Screening crystals that contain antimony for a target maximum zone-centre phonon frequency without LO shift

Which of 10 crystals that contain antimony has a maximum zone-centre phonon frequency without LO shift of 169.28 cm⁻¹, within 30.00 cm⁻¹, is determined by calculating the maximum zone-centre phonon frequency without LO shift of one candidate at a time with PET-OMat-S in UPET. The table below lists the volume per atom of each candidate, taken from earlier calculations.

```
candidate         volume per atom (Å³)
TaSb2PO10 (Amm2)                15.125
Al3BiSbP (P3m1)                 27.843
Al5GaSb4P2 (Cm)                 26.784
NaLaSbI (P4/mmm)                35.210
Ta3V3Sb2 (Pmm2)                 17.095
Au5Sb (R32)                     19.170
Cd2SbBr (R-3m)                  29.271
ScTiSb2O6 (Pmm2)                14.107
GaIn2Sb2N (P3m1)                26.928
Al5BiSb4 (R3m)                  30.842
```

Earlier results for crystals that contain antimony show that those with a larger volume per atom mostly have a lower maximum zone-centre phonon frequency without LO shift. This guides the choice of candidates.

Starting with Al3BiSbP, the calculated maximum zone-centre phonon frequency without LO shift is 400.61 cm⁻¹. With the value too high, the next choice is NaLaSbI, whose volume per atom of 35.210 Å³ is larger. The calculation gives 118.72 cm⁻¹. Since the value falls short of the target, the search moves to a smaller volume per atom and takes Al5BiSb4 (30.842 Å³). Its result is 314.92 cm⁻¹. The search concludes with no crystal identified. By the guiding rule and the values obtained in three runs, the volume per atom of the wanted crystal should lie between 30.842 Å³ and 35.210 Å³. Among the candidates not yet tried, none has a volume per atom in that range. Of the results, NaLaSbI came closest, at 118.72 cm⁻¹.